Among 8 crystals that contain silicon, which one has a Debye temperature of 620.9 K to within 20.0 K? We calculate the Debye temperature with PET-OMat-S in UPET 0.3.1, taking one candidate at a time.

For each candidate, the volume per atom is already known from earlier calculations, and we list it below.

```
candidate	structure	volume per atom (Å³)
Si6PbC7	I-4m2	11.4
PdPtSi2	P4/mmm	14.4
VSiC2	P6_3mc	11.1
ZrNb3Si4	Pm	16.1
VW2Si5Ge	I4mm	13.7
ZrFePdSi2	I-4m2	14.8
HfSi4GeN8	P1	10.9
MgSiSbAs	I2_12_12_1	27.3
```

To guide the choice, we rely on earlier results for crystals that contain silicon: in these, a larger volume per atom is mostly found together with a lower Debye temperature.

The first candidate is MgSiSbAs. Its Debye temperature is 268.4 K. Since the value is too low, we choose ZrFePdSi2, which has a smaller volume per atom of 14.8 Å³. The calculation yields 455.1 K. This is too low, so the next candidate should have a smaller volume per atom. We take HfSi4GeN8, with a volume per atom of 10.9 Å³, and obtain 616.9 K. The result agrees with the target within the tolerance, so the search ends with this crystal.